Which of 10 crystals of space group C2/c has a volume per atom of 12.4 Å³, within 0.6 Å³? To find out, we calculate the volume per atom with PBEsol in the unnamed plane-wave code, one candidate at a time.

The table below gives the known mean atomic mass of each candidate.

\begin{tabular}{lr}
\hline
candidate & mean atomic mass (u) \\
\hline
Sr3Si2P4 & 49 \\
LaNbO4 & 49 \\
Ca2In2O5 & 43 \\
TaAlO4 & 45 \\
Na2SnO3 & 35 \\
Sr3Si2Sb4 & 90 \\
Sr3Si2As4 & 69 \\
ZrHfTiN3 & 60 \\
AuSn2Sb2 & 136 \\
Nb2O5 & 38 \\
\hline
\end{tabular}

To choose among the candidates, we relied on a trend seen in earlier results for crystals of space group C2/c: a higher mean atomic mass mostly goes with a larger volume per atom.

The calculation for AuSn2Sb2, the first candidate, gives 25.1 Å³. That is too high. The next candidate should have a lower mean atomic mass, so we choose Sr3Si2Sb4, with 90 u, and obtain 31.6 Å³. The result for Sr3Si2Sb4 moved away from the target, against the rule of thumb. So the mean atomic mass is not all that counts, and we continue the search. Since we are above the target, we look for a lower mean atomic mass. For Na2SnO3 it is 35 u, and the result is 12.1 Å³. We can stop here, since Na2SnO3, at 12.1 Å³, is close enough to 12.4 Å³. The search took three runs.